The task is to find, among 8 crystals of space group P3m1 that contain nitrogen, one whose band gap is 2.09 eV to within 0.03 eV. Each candidate is calculated in turn with HSE06@PBE in GPAW. The structures were not relaxed with the same method: that step was done earlier with PBE+D3(BJ).

The mean atomic mass is already known for every candidate, as listed below.

```
candidate  mean atomic mass (u)
AlB3PN3                    16.6
SiPbN2                     65.8
AlBN2                      16.5
GaB3PN3                    21.9
InSbPN                     70.4
SiGePb2N4                  71.4
SnNCl                      56.1
InAlN2                     42.5
```

Among crystals of space group P3m1 that contain nitrogen, a higher mean atomic mass mostly goes with a smaller band gap, according to earlier results. This helps us choose the next candidate. Our first choice is SiPbN2, which gives 1.40 eV. The result is below the target. The next candidate should have a lower mean atomic mass, so we take InAlN2 (42.5 u) and obtain 2.10 eV. That matches the target of 2.09 eV, and the search is complete.